At what pressure does CsSrBr3 (P1) attain a lattice parameter b of 5.8315 Å, to within 0.0200 Å? Calculations with PET-OMat-S in UPET are used to answer this. Within this study, a crystal can be evaluated at 0, 1, 2 and 4 GPa only.

A first calculation is made at 0 GPa and returns 6.0434 Å. The result up to this point is too high. Given that pressure usually shortens the lattice parameters, the setting 1 GPa is examined next. It gives 5.9236 Å.

A linear estimate from the last two runs places the target near 1.8 GPa. The closest setting available is 2 GPa, which yields 5.8394 Å. The target of 5.8315 Å is thereby met within the tolerance, and the search stops here.